This entry records a search for the biaxial strain in the (0001) plane at which Zr (hcp) attains a Fermi velocity of 3.52 ×10⁵ m/s to within 0.01 ×10⁵ m/s, using PBEsol in GPAW 26.7.0. Calculations for this entry are available only at -3.6, -2.4, -1.2 and 0 %.

The opening run is made at 0 % and comes out at 3.35 ×10⁵ m/s. The opening run sat at the end of the available range and fell short of the target. Only one direction is left to try, so −2.4 % follows, with a result of 3.48 ×10⁵ m/s. A straight line through the last two runs reaches the target at about −3.1 %. The nearest available setting is −3.6 %, which gives 3.52 ×10⁵ m/s. With this the result falls inside the tolerance, so no further runs are needed.